The aim is to find the isotropic strain for which PbSe (rock salt) has a shortest interatomic distance of 3.123 Å, with a tolerance of 0.006 Å. Each run is a calculation with PBE in the unnamed plane-wave code. Calculations are available only at the following settings: -1.5, 0, +0.5 and +3 %.

We start at 0 %, which gives 3.109 Å. The value so far is too low. Since stretching the lattice lengthens the bonds, the next run moves to +0.5 %, which gives 3.124 Å. This meets the target within the tolerance. In total the search took two runs. Between the runs, the value should pass exactly 3.123 Å at about +0.467 %, judging by interpolation.